The aim of this experiment is to find the share of K replaced by Cs at which KNaSe (half-Heusler) has a density of 2.54 g/cm³, with a tolerance of 0.04 g/cm³. The runs use PBEsol+D3 in SIESTA. Within this protocol, a run can be made at each of 0, 25, 50, 75 and 100 %, and at no setting outside this list.

A first calculation at 100 % returns 3.38 g/cm³. The value obtained at the extreme setting used first is too high. This leaves only the settings on one side to be examined, beginning with 75 %, for which the calculation gives 3.20 g/cm³. The last step was not yet far enough. The next setting, 50 %, lies beyond it and gives 3.00 g/cm³. Since the last step fell short, the search continues in the same direction to 0 %, which gives 2.52 g/cm³. This value satisfies the tolerance, so the protocol stops at this point. An exact value of 2.54 g/cm³ would, by interpolation, lie at about 2.1 %.

Each run mentioned above appears once in the table below, in the order of execution.

| share replaced (%) | density (g/cm³) |
|---|---|
| 100 | 3.38 |
| 75 | 3.20 |
| 50 | 3.00 |
| 0 | 2.52 |